Which of 12 aluminium vacancies in crystals that contain arsenic has a defect formation energy of 2.6 eV, within 0.1 eV? I calculate the defect formation energy with PET-OMat-S+D3(BJ) in UPET 0.3.1, one candidate at a time.

For each candidate, the outward shift of the neighbours from earlier calculations is:

| candidate | crystal structure | defect | mean outward shift of neighbours (Å) |
|---|---|---|---|
| AlGa3As3P | Pm | Al vacancy, cell of 31 atoms | -0.29 |
| Al2AsP | P-4m2 | Al vacancy, cell of 31 atoms | -0.24 |
| Al3As2P | P3m1 | Al vacancy (next to 3 As and 1 P), cell of 23 atoms | -0.13 |
| Al4AsP3 | Cm | Al vacancy (site 2 of 4), cell of 31 atoms | -0.14 |
| Al2GaAs3 | P3m1 | Al vacancy (site 1 of 2), +1% biaxial strain in the (0001) plane, cell of 53 atoms | -0.30 |
| Al3In3Sb4As2 | P3m1 | Al vacancy (site 2 of 3), cell of 47 atoms | -0.25 |
| Al6As5P | Cm | Al vacancy (site 3 of 4), cell of 35 atoms | -0.23 |
| Al3In2SbAs4 | R3m | Al vacancy (site 1 of 3), cell of 29 atoms | -0.26 |
| Al5AsP4 | R3m | Al vacancy (site 3 of 5), cell of 29 atoms | -0.15 |
| Al3In2As5 | R3m | Al vacancy (site 1 of 3), cell of 29 atoms | -0.55 |
| Al4Ga2As3P3 | Pm | Al vacancy (site 2 of 4), cell of 23 atoms | -0.17 |
| AlGaInAs3 | Cm | Al vacancy (site 2 of 2), cell of 23 atoms | -0.23 |

For aluminium vacancies in crystals that contain arsenic, earlier results link a larger outward shift of the neighbours to a higher defect formation energy in most cases. I pick candidates with this in mind.

1. I start with the Al vacancy in AlGa3As3P, which gives 3.7 eV.
2. Above the target. A crystal with a smaller outward shift of the neighbours comes next, the Al vacancy in Al2GaAs3 with -0.30 Å, giving 3.7 eV.
3. Too high, so I move to a smaller outward shift of the neighbours and pick the Al vacancy in Al3In2As5 (-0.55 Å). The result is 2.6 eV.

So the answer is the Al vacancy in Al3In2As5, with 2.6 eV, reached after three runs.